The runs below seek the pressure at which PbZrO3 (cubic perovskite) has a density of 8.50 g/cm³, within 0.03 g/cm³. All of them were carried out with PBEsol in GPAW. Calculations in this data set can be run only at 0, 4, 8 and 12 GPa, and no intermediate settings are available.

Starting at 0 GPa, the value obtained is 8.14 g/cm³.

The value so far was too low, and since pressure raises the density, the search moved to 8 GPa, which gave 8.50 g/cm³.

With this the search was complete, since the result is within the tolerance.